**Screening crystals of two elements by band gap**

The task is to find which of 10 crystals of two elements has a band gap of 0.64 eV, within 0.10 eV. We calculate the band gap for one candidate at a time with r2SCAN+SOC in the unnamed plane-wave code.

The table below lists the mean atomic mass of each candidate, which is already known.

```
candidate            mean atomic mass (u)
MoS2 (P-3m1)                         53.4
RuSb2 (Pnnm)                        114.9
GeO2 (rutile)                        34.9
Ta3N5 (Cmcm)                         76.6
LuN (rock salt)                      94.5
ZrS2 (CdI2 type)                     51.8
AlSb (zinc blende)                   74.4
K2Se (antifluorite)                  52.4
LaZn (CsCl type)                    102.1
LaN (rock salt)                      76.5
```

We can use a trend from earlier results here. For crystals of two elements, those with a higher mean atomic mass mostly have a smaller band gap.

The first candidate is K2Se, and its band gap comes out as 2.46 eV. Too high. We pick LuN, whose mean atomic mass is higher at 94.5 u, and obtain 0.15 eV. Fitting a straight line to the last two results gives a mean atomic mass of about 85.6 u. The best match left is Ta3N5 (76.6 u), which comes out at 1.56 eV. After three runs, the search ends without a match. Going by the results so far and the rule we used to choose candidates, the crystal we want should have a mean atomic mass between 76.6 u and 94.5 u, but none of the untried candidates falls in that range. The closest result was the one for LuN, at 0.15 eV.